Which of 12 crystals of two elements has a mean nearest-neighbour distance of 2.874 Å, within 0.030 Å? The mean nearest-neighbour distance is calculated with r2SCAN in GPAW, one candidate at a time.

The candidates and their known mean atomic mass are as follows.

```json
[
  {"candidate": "GeSn (rock salt)", "mean atomic mass (u)": 95.7},
  {"candidate": "IrS2 (rutile)", "mean atomic mass (u)": 85.4},
  {"candidate": "FeCu2 (fluorite)", "mean atomic mass (u)": 61.0},
  {"candidate": "SnC (zinc blende)", "mean atomic mass (u)": 65.4},
  {"candidate": "AgSn4 (Ccce)", "mean atomic mass (u)": 116.5},
  {"candidate": "V3Ga (Cmmm)", "mean atomic mass (u)": 55.6},
  {"candidate": "ZrNb2 (cubic Laves)", "mean atomic mass (u)": 92.3},
  {"candidate": "RuSi (P6_3/mmc)", "mean atomic mass (u)": 64.6},
  {"candidate": "TiNi (Cmcm)", "mean atomic mass (u)": 53.3},
  {"candidate": "NbSe (Pm-3m)", "mean atomic mass (u)": 85.9},
  {"candidate": "NiS2 (Pa-3)", "mean atomic mass (u)": 40.9},
  {"candidate": "MnO (rock salt)", "mean atomic mass (u)": 35.5}
]
```

The choice is guided by earlier results for crystals of two elements: a higher mean atomic mass usually comes with a larger mean nearest-neighbour distance.

First candidate: NiS2. Its mean nearest-neighbour distance comes out as 2.169 Å. The result lies below the target, so GeSn is tried next, as its mean atomic mass is higher (95.7 u). It gives 2.864 Å. The result is within the tolerance. This crystal is the one sought, found after two runs.